Finding the biaxial strain in the (010) plane that gives Ta2W3C2N3 (Amm2) a chosen density

This search looks for the biaxial strain in the (010) plane that gives Ta2W3C2N3 (Amm2) a density of 15.614 g/cm³, to within 0.070 g/cm³. Each run is a PET-MAD-S 1.6 calculation in UPET. Calculations are available only at -4.5, -3, -1.5 and 0 %.

The first run is made at 0 %. The result is 15.415 g/cm³. So far the value was too low. The search moved to -1.5 % because stretching a crystal usually lowers its density. This run gave 15.740 g/cm³. The results for -1.5 % and 0 % lie on either side of the target of 15.614 g/cm³. These two settings are neighbours, so no setting between them is available. Neither result is within the tolerance. The nearer one is -1.5 %, at 15.740 g/cm³. A straight line between them gives about -0.9 %.